This page records a search for the biaxial strain in the (0001) plane that brings the basal-plane lattice thermal conductivity at 300 K of ZnBeTeSe (P3m1) to 21.9 W/(m K) (tolerance 0.2 W/(m K)), using PBEsol in VASP 6.6.1. The only settings available for runs are -1.5, -0.75, 0, +0.75 and +1.5 %.

I started at -1.5 %, which gives 24.6 W/(m K). Since the starting setting was already an extreme one and the result was too high, I could only move in one direction. The next run, with 0 %, gives 23.0 W/(m K). By a straight line through the two latest results the target lies at about +1.03 %. At +0.75 %, the closest available, I get 21.8 W/(m K). That is within the tolerance, so the search ends here.

Here are all the runs described above, in the order I made them.

```json
[
  {"strain (%)": -1.5, "basal-plane lattice thermal conductivity at 300 K (W/(m K))": 24.6},
  {"strain (%)": 0, "basal-plane lattice thermal conductivity at 300 K (W/(m K))": 23.0},
  {"strain (%)": 0.75, "basal-plane lattice thermal conductivity at 300 K (W/(m K))": 21.8}
]
```